The aim is a mean nearest-neighbour distance of 2.4635 Å for GaAs (zinc blende), with a tolerance of 0.0007 Å. The required strain along [001] under uniaxial stress is located by a series of PBEsol calculations in GPAW. The settings considered here are restricted to -1.5, 0, +1.5 and +3 %.

The first run, at +1.5 %, yields 2.4685 Å. It is known that stretching a crystal usually moves its atoms apart. With the current value too high, the calculation was therefore repeated at -1.5 %, which yielded 2.4596 Å. A straight line through the last two runs reaches the target at about -0.2 %. The nearest available setting, 0 %, gives 2.4637 Å. The target is thus reached within the tolerance, and the search was completed after three runs.

In the table below, the runs are reproduced in the order in which they were made.

| strain (%) | mean nearest-neighbour distance (Å) |
|---|---|
| 1.5 | 2.4685 |
| -1.5 | 2.4596 |
| 0 | 2.4637 |